This memo tracks a search: for Sc3InN4 (Pmmm), what share of Sc replaced by Al brings the mean nearest-neighbour distance to 2.157 Å within 0.001 Å? Each run uses MACE-MPA-0+D3(BJ) in MACE. We can run the calculations at 0, 33.3, 66.7 and 100 % and at no other settings.

The first run, at 100 %, gives 2.048 Å. Too low at the very first setting, which was already at the edge of the range. So the search can only continue on one side, and 33.3 % is the next stop. It returns 2.157 Å. The search ends here, since this is within the tolerance. Total: two runs.